Finding the share of Sb replaced by As for a set density in MgIn2Sb (Cm)

Runs with WC in SIESTA determine the share of Sb replaced by As at which MgIn2Sb (Cm) has a density of 5.591 g/cm³, within 0.009 g/cm³. Runs are possible at 0, 25, 50, 75 and 100 % only.

The search begins at 25 %, which yields 5.925 g/cm³.

This is above the target. One run does not show which way to move, so a second run follows at 0 %. It gives 5.993 g/cm³.

The last step went the wrong way, so the next run lies on the other side, at 75 %. It gives 5.609 g/cm³.

The direction is right, the step too small. The next run, at 100 %, gives 5.587 g/cm³.

The value falls within the tolerance of the target, which ends the search.

An interpolation between the runs puts the exact value of 5.591 g/cm³ near 95.5 %.